## Screening of crystals that contain gallium for a given formation energy

Target: formation energy of -1.663 eV/atom (tolerance 0.050 eV/atom). Candidates: 12 crystals that contain gallium. Method: revPBE, GPAW, one candidate per run. For each candidate, the mean nearest-neighbour distance from earlier calculations is listed below.

| candidate | mean nearest-neighbour distance (Å) |
|---|---|
| Ti2Ga (P6_3/mmc) | 2.6736 |
| Ga3SbAsP (Imm2) | 2.5191 |
| Ga3As2P (P6_3mc) | 2.4639 |
| Ga8As7P (Cm) | 2.4891 |
| Ga2Pt (antifluorite) | 2.6170 |
| LuAl2GaO6 (R3) | 1.9557 |
| ScAlGaN3 (Imm2) | 2.1025 |
| GaInO3 (R3c) | 2.0312 |
| AlGa3P4 (P-43m) | 2.4034 |
| ScGaAu (P6_3mc) | 2.7268 |
| AlGa3Bi2P2 (Amm2) | 2.5477 |
| Ga2O3 (C2/m) | 1.9256 |

For crystals that contain gallium, earlier results indicate that the formation energy is mostly higher where the mean nearest-neighbour distance is larger. Candidates are selected accordingly.

For AlGa3P4, the first candidate, the calculation gives -0.469 eV/atom. Since the value is above the target, Ga2O3 is chosen for its smaller mean nearest-neighbour distance (1.9256 Å). Result: -1.648 eV/atom. The result matches -1.663 eV/atom, so this crystal is the one sought. The search ends after two runs.